This example searches among 14 crystals that contain boron. The goal is a formation energy of -0.41 eV/atom, within 0.04 eV/atom. Each run calculates one candidate with SevenNet-0 in SevenNet.

Start with what is known. Earlier calculations give the following mean nearest-neighbour distances for the candidates.

```
candidate,structure,mean nearest-neighbour distance (Å)
Fe3NiB4,Pmn2_1,1.944
Sc3MnBC3,Cm,1.899
Ti6Si2B,P-62m,2.509
Ba3Mg2CdB3O9F3,R3,1.776
InB3Sb2P2,R3m,2.122
YScB2N4,Cm,1.660
ScBSb2,Amm2,2.385
La3Fe4Os4B6,Fmm2,2.265
Al4B4Sb2AsP5,P1,2.139
Ta8Nb2B5,C2/m,2.258
AlGaB2N4,P3m1,1.654
GaIn2BP4,Pm,2.231
Al2GaBSb3N,Amm2,2.083
Y2Al3BN6,Cm,1.844
```

Among crystals that contain boron, a larger mean nearest-neighbour distance mostly goes with a higher formation energy. This is known from earlier results, and it guides our choice. We start with Y2Al3BN6. The result is -1.15 eV/atom. Too low. We move to a larger mean nearest-neighbour distance and choose InB3Sb2P2 (2.122 Å). This gives 0.20 eV/atom. Fit a straight line to the last two results. The target then lies at a mean nearest-neighbour distance of roughly 1.996 Å. So we take Fe3NiB4, whose mean nearest-neighbour distance is 1.944 Å. It gives -0.38 eV/atom. The search ends here, since this crystal is the one we looked for.